## Finding the pressure that sets the volume per atom of Al2Ga (I4/mmm)

We look for the pressure at which Al2Ga (I4/mmm) has a volume per atom of 15.50 Å³. A deviation of up to 0.07 Å³ is accepted. Each run is a PBEsol calculation with VASP. Runs can be done at 0, 2.5, 5 and 7.5 GPa and nowhere else. Any answer has to come from one of these settings.

We start at 7.5 GPa. The result is 15.13 Å³. The search stands at a value that is too low. It is known that pressure lowers the volume per atom. Following that, the next setting is 5 GPa. It gives 15.51 Å³. That is within the tolerance of the target. The search ends here.